Task: find the share of Ga replaced by In at which AlGa2Sb2As (Cm) has a lattice parameter b of 4.37 Å, give or take 0.01 Å. Each run uses PBE in VASP 6.6.1. Runs are only possible at 0, 25, 50, 75 and 100 %.

We start at 50 %. The result is 4.39 Å. The result lies above the target, and one run gives no direction. So we also run at 100 %, which gives 4.48 Å. That took us further from the target. A run on the other side, at 25 %, gives 4.34 Å. Settings 25 % and 50 % sit next to each other. Their results lie either side of 4.37 Å. Neither falls within the tolerance. The best available is 50 %, at 4.39 Å. Drawing a line between the two results gives about 40 %.